Aim: find the share of Te replaced by Se at which Mg5HgTe5S (Cm) has a formation energy of −1.00 eV/atom, within 0.01 eV/atom. The runs use PBEsol in SIESTA. The set-up allows 0, 40, 60, 80 and 100 % only, so any answer has to come from one of these.

At 0 % the calculation returns −0.78 eV/atom. As the opening run used the end-most setting and the result was too high, the search can only go one way from here. 60 % gave −0.96 eV/atom. The last two runs, joined by a straight line, point to roughly 73 %. Running at 80 %, the nearest available, gives −1.02 eV/atom. Neither 60 % nor 80 % is close enough, although −1.00 eV/atom lies between their results and no setting exists in between. The nearer of the two is 80 %, at −1.02 eV/atom. A linear estimate gives roughly 73 % for the target.